Choosing the biaxial strain in the (110) plane that gives ReO3 (ReO3 type) a target density

This search seeks the biaxial strain in the (110) plane for which the density of ReO3 (ReO3 type) equals 7.18 g/cm³ within 0.01 g/cm³. All runs are WC calculations in SIESTA 5.4.2. Only the settings 0, +0.5, +1 and +1.5 % are available for calculation.

The search starts at 0 %, which gives 7.31 g/cm³. The search has so far given a value that is too high. We used the fact that stretching a crystal usually lowers its density to choose the next setting. That setting is +1 %. The result is 7.22 g/cm³. From a straight line through the last two results, the target lies at about +1.44 %. The next run is at +1.5 % and gives 7.18 g/cm³. The target is met within the tolerance. The search ends with this run.